The search asks which of 13 crystals that contain gold has a mean nearest-neighbour distance of 2.642 Å, within 0.020 Å. The mean nearest-neighbour distance is calculated with PBE in VASP, one candidate at a time. The known mean atomic masses of the candidates are given in the table that follows.

```
candidate   structure  mean atomic mass (u)
Ag3Au3Sn2          Pm                   144
In2Co2AgAu      P-6m2                   109
ScAuGe         P4/nmm                   105
AuAsO4           C2/c                    56
AuHg        NiAs type                   199
LaAuGe         P6_3mc                   136
In2Au3Bi         C2/m                   172
AlGa3Au2P6         Cm                    68
AgAu3S2          C2/m                   127
InAuS2           C2/m                    94
NiAuSn2          P3m1                   123
ZnAg2Au          Pmm2                   120
InAuP2          P-4m2                    93
```

The choice of candidates followed a trend seen in earlier results for crystals that contain gold, where a higher mean atomic mass mostly comes with a larger mean nearest-neighbour distance.

1. For AuAsO4, the first crystal tried, the result is 1.783 Å.
2. The value falls short, so Ag3Au3Sn2 is calculated next, as its mean atomic mass of 144 u is higher. This gives 2.931 Å.
3. According to a linear estimate based on the last two results, a mean atomic mass of about 122 u should meet the target. Of the remaining candidates, NiAuSn2 lies closest at 123 u, and the calculation returns 2.649 Å.

This crystal is the one that was looked for, and the search stopped here.